This report tracks a search: we vary the share of Cu replaced by Pt for CaCu5 (P6/mmm) until its mean nearest-neighbour distance reaches 2.642 Å within 0.010 Å, calculating with r2SCAN in GPAW 26.7.0. We restrict the search to 0, 20, 60, 80 and 100 %, since the setup allows runs at these settings only.

The first run, at 0 %, gives 2.557 Å.

At the outermost setting the first run gives a value that is too low. The remaining candidates all lie on one side, and the next run, with 60 %, gives 2.648 Å. This is within the tolerance, so the search ends.